A crystal with an effective electron mass of 0.32 mₑ, within 0.01 mₑ, was sought among 8 crystals that contain magnesium. The effective electron mass was calculated for one candidate after another with r2SCAN+D4 in the unnamed plane-wave code. Before these calculations, the structures were relaxed with r2SCAN.

The band gap of each candidate is known from earlier calculations and is listed below.

```
candidate      structure  band gap (eV)
MgZnO2              P3m1          2.999
Mg2ZnCd2HgTe6         P1          1.365
Mg5Zn2O7            C2/m          3.741
MgZn4O5             C2/m          2.091
Mg5HgSe2S4            Cm          2.068
MgZn4HgSe2S4          Cm          1.535
Mg4ZnHgSe2S4          Cm          2.018
Mg3Zn2HgSe2S4         Cm          1.793
```

For crystals that contain magnesium, a larger band gap has been found in earlier results to go mostly with a larger effective electron mass. The choice was guided by this. The search was started with Mg3Zn2HgSe2S4, which gave 0.21 mₑ. Too low, so the search moved to a larger band gap, choosing MgZnO2 at 2.999 eV. It gave 0.32 mₑ. With this value the target of 0.32 mₑ is reached within the tolerance, and this crystal was taken as the answer after two runs.